Using CP2K with revPBE+D3(BJ), I searched for the biaxial strain in the (001) plane at which the density of Na4BrCl3 (Pm-3m) comes to 2.34 g/cm³, within 0.01 g/cm³. Calculations were possible at 0, +1.5, +3 and +4.5 %, and at no other settings.

Starting point +1.5 %, result 2.46 g/cm³. The value so far is too high. Since stretching a crystal usually lowers its density, the next run goes to +4.5 %, which gives 2.34 g/cm³. Done. At +4.5 % the result is 2.34 g/cm³, within range of 2.34 g/cm³, after two runs.